### Searching crystals that contain indium for a wanted elastic constant C11

Our candidates are 13 crystals that contain indium. The goal is an elastic constant C11 of 175.19 GPa, within 9.00 GPa. Each calculation uses MACE-MPA-0 in MACE 0.3.16 and covers one crystal.

We already know the formation energy of each candidate from earlier calculations:

```
candidate,structure,formation energy (eV/atom)
Ti2InCu,I4/mmm,-0.09
AlInCu2O5,P6_3/mmc,-1.55
In3BN4,P-43m,-0.01
AlInO3,R-3c,-2.35
In3Te4,Fd-3m,-0.30
Al4In3As3P4,R3m,-0.38
LuScAlInO6,R3,-3.04
AlIn5As2P4,P3m1,-0.27
Ga3In2P5,R3m,-0.32
Sc2TiInO6,R3,-3.01
InSn3,I-42d,0.03
In2S3,R-3c,-0.52
In5AsP4,R3m,-0.23
```

Earlier results give us a rule of thumb for crystals that contain indium. When the formation energy is higher, the elastic constant C11 is mostly lower. This guides which candidate we try.

First up is In5AsP4, with an elastic constant C11 of 107.91 GPa.

This is too low, so we go to a crystal with a lower formation energy. That is AlInCu2O5, with −1.55 eV/atom. Its result is 189.96 GPa.

We are above the target. So we look for a higher formation energy. In2S3, at −0.52 eV/atom, gives 118.68 GPa.

So far the results point to a window. The wanted crystal should have its formation energy between −1.55 eV/atom and −0.52 eV/atom. That follows from the data and from the rule we searched by. But no untried candidate sits in that window, so the search closes empty. Closest so far: AlInCu2O5, with 189.96 GPa.